## Candidate search for a specified formation energy among crystals of space group Imm2

Among 11 crystals of space group Imm2, a crystal with a formation energy of -1.0543 eV/atom, within 0.0800 eV/atom, was sought. Candidates were calculated one after another using r2SCAN+D3(BJ)-ATM in the unnamed code.

For each candidate, volume per atom was available from earlier calculations and is shown here.

```
candidate     volume per atom (Å³)
HfSiGeSnO8                  10.395
Mg2Zn2CdO5                  12.518
Mg2Zn2SiSnO8                10.436
Zr3SnS8                     22.838
Mg2Zn2CdS5                  21.627
Ga5SbAs4                    23.610
Al2Ga2InAs5                 23.606
Al2Ga2InN5                  11.652
AlGa2As3                    22.550
NbIrRu2O8                   10.831
Ga2InAs3                    24.256
```

For crystals of space group Imm2, earlier results indicated that formation energy mostly rose with volume per atom, with a larger volume per atom giving a higher formation energy. Candidates were chosen accordingly.

For the first candidate, HfSiGeSnO8, the calculated formation energy was -2.4954 eV/atom. The result was below the target, so the next candidate had a larger volume per atom. This was AlGa2As3 (22.550 Å³), which gave -0.4983 eV/atom. Since the last result exceeded the target, Mg2Zn2CdS5 was tried next, as its volume per atom of 21.627 Å³ was smaller. It gave -1.2541 eV/atom. Outcome of the search: no match. Following the results and the rule used to choose candidates, the volume per atom of the wanted crystal was expected to lie between 21.627 Å³ and 22.550 Å³. No untried candidate was in that window. The closest value, -1.2541 eV/atom, came from Mg2Zn2CdS5.